Candidates: 10 crystals of space group P2/m that contain sulfur. Target shear modulus: 19.9 GPa, within 0.3 GPa. Method: PET-MAD-S 1.6+D3(BJ) in UPET, one candidate at a time. Earlier calculations give the mean nearest-neighbour distance of each candidate:

```json
[
  {"candidate": "HfSeS", "mean nearest-neighbour distance (Å)": 2.5823},
  {"candidate": "ScAg2SbS4", "mean nearest-neighbour distance (Å)": 2.6650},
  {"candidate": "ZrSnS4", "mean nearest-neighbour distance (Å)": 2.5635},
  {"candidate": "ScAg2BiS4", "mean nearest-neighbour distance (Å)": 2.6792},
  {"candidate": "Hf3TiS8", "mean nearest-neighbour distance (Å)": 2.4810},
  {"candidate": "BiSbTeS2", "mean nearest-neighbour distance (Å)": 2.7806},
  {"candidate": "ScAg2AsS4", "mean nearest-neighbour distance (Å)": 2.6254},
  {"candidate": "BiSbTeSeS", "mean nearest-neighbour distance (Å)": 2.8076},
  {"candidate": "ZrHf3Sn4S16", "mean nearest-neighbour distance (Å)": 2.5520},
  {"candidate": "TiPtS4", "mean nearest-neighbour distance (Å)": 2.4023}
]
```

Among crystals of space group P2/m that contain sulfur, a larger mean nearest-neighbour distance mostly goes with a lower shear modulus. Earlier results show this. The choice of candidate follows it.

BiSbTeSeS is calculated first. It gives 18.2 GPa. This undershoots. The search turns to BiSbTeS2, whose mean nearest-neighbour distance is smaller at 2.7806 Å. The result is 18.3 GPa. The result is too low. Next is ScAg2BiS4, with a smaller mean nearest-neighbour distance (2.6792 Å). It gives 19.8 GPa. This is the crystal sought. The search ends after three runs.